Target for this search: a volume per atom of 23.93 Å³ for Cs2CuBiCl6 (Fm-3m), within 0.20 Å³, set by choosing the pressure. The runs are done with PBEsol in GPAW. We can run the calculations at 0, 2, 4 and 8 GPa, and at no other settings.

A first run at 0 GPa comes out at 27.86 Å³. At present the value is too high. Physics tells us that pressure lowers the volume per atom, so 2 GPa comes next. Its result is 26.53 Å³.

Next, 4 GPa is chosen as the setting nearest to 5.9 GPa, where a straight line through the last two runs meets the target. It gives 25.50 Å³. From the last two runs, a straight line puts the target at about 7.0 GPa. Closest to that is 8 GPa, with a result of 23.95 Å³. The search is complete after four runs, since the value meets the tolerance.

All of the runs mentioned above appear in the following table, in the order they were carried out.

| pressure (GPa) | volume per atom (Å³) |
|---|---|
| 0 | 27.86 |
| 2 | 26.53 |
| 4 | 25.50 |
| 8 | 23.95 |